To find the biaxial strain in the (0001) plane giving TaMoSe4 (P-3m1) a volume per atom of 20.1 Å³ (tolerance 0.1 Å³), a series of PBE+D3(BJ) calculations was run in VASP. Runs are limited to -1.5, -0.75, 0, +0.75 and +1.5 %.

The first run, at 0 %, gives 20.6 Å³. The last value is too high. Because stretching a crystal usually gives it more volume, the search moves to -0.75 %. The result there is 20.3 Å³. A straight line through the last two runs reaches the target at about -1.25 %. The nearest available setting is -1.5 %, which gives 20.0 Å³. This is within the tolerance, and the search ends.